This search asks at which pressure ZrPbS (P4/nmm) reaches a lattice parameter a of 4.0352 Å, within 0.0010 Å. SIESTA with PBE supplies the values. The available runs use 0, 0.5, 1 and 1.5 GPa, and nothing lies in between.

A first run at 0 GPa returns 4.0585 Å. The current result is too high. Since pressure usually shortens the lattice parameters, the next run moves to 1 GPa, which gives 4.0428 Å.

A linear estimate from the last two runs puts the target near 1.48 GPa. We run the nearest available setting, 1.5 GPa, and obtain 4.0353 Å. This lies within the tolerance, so the search stops after three runs.

The table below lists every run described above, in the order in which we make them.

<table>
<tr><th>pressure (GPa)</th><th>a (Å)</th></tr>
<tr><td>0</td><td>4.0585</td></tr>
<tr><td>1</td><td>4.0428</td></tr>
<tr><td>1.5</td><td>4.0353</td></tr>
</table>